For ZnTe (wurtzite), we search for the thickness of a film with (10-10) faces that brings the band gap to 1.792 eV within 0.030 eV. Each run is a PBEsol calculation in GPAW 26.7.0. We can run the calculation at 3.7, 7.4, 11.1 and 14.8 Å, and at no other setting.

Our starting point is 14.8 Å, which gives 1.590 eV. Since the first run, at the very edge of the range, fell short of the target, the search could only move one way. The run at 11.1 Å followed and returned 1.688 eV.

The last step went the right way but not far enough, so we go on to 3.7 Å. It gives 2.223 eV. The runs at 3.7 Å and 11.1 Å fall on either side of the target. We therefore run at 7.4 Å, between them, and get 1.778 eV. That is close enough to the target of 1.792 eV, and the search stops after four runs.

Below, the same runs are set out in a single table, in the order in which they were carried out.

```
thickness (Å)  band gap (eV)
14.8                   1.590
11.1                   1.688
3.7                    2.223
7.4                    1.778
```